The aim is to find a crystal among 11 crystals of space group P3m1 whose volume per atom is 16.8 Å³, accurate to 0.7 Å³. Candidates are run one at a time with MACE-MPA-0 in MACE. For every candidate, the mean atomic mass is known in advance and is listed below.

```
candidate	mean atomic mass (u)
Nb2Si3C5	33
MnMoAsP	64
TiAlAg	61
InAgSe2	95
YSc3Al2O9	28
Ge5Pb	95
In3P2N	70
HgPbSe2	141
ZrSi3Ge2C2	43
TaWMo	154
Fe2NiMo2Si4	53
```

Among crystals of space group P3m1, a higher mean atomic mass has mostly gone with a larger volume per atom in earlier results. We use this to choose the next candidate.

1. The first candidate is YSc3Al2O9, and its volume per atom comes out as 11.0 Å³.
2. The result is too low. Choosing a higher mean atomic mass, we take TiAlAg, whose mean atomic mass is 61 u, and get 17.1 Å³.

The result meets the target of 16.8 Å³, so this is the crystal we wanted.